We searched for the biaxial strain in the (001) plane at which the band gap of Al6As5P (Pm) equals 1.40 eV to within 0.03 eV. All runs used rSCAN as implemented in GPAW. The calculations used structures that had previously been relaxed with r2SCAN. The accessible settings are restricted to -4.5, -3, -1.5 and 0 %.

A first calculation at 0 % yielded 1.69 eV. Starting at the limit of the range, the first run gave too high a value. The remaining settings all lie on one side of it. Of these, −1.5 % comes next. Its run gives 1.56 eV.

A straight line through the last two runs reaches the target at about −3.3 %. The nearest available setting is −3 %, which gave 1.39 eV. This lies within the tolerance of the target value. No further runs are needed.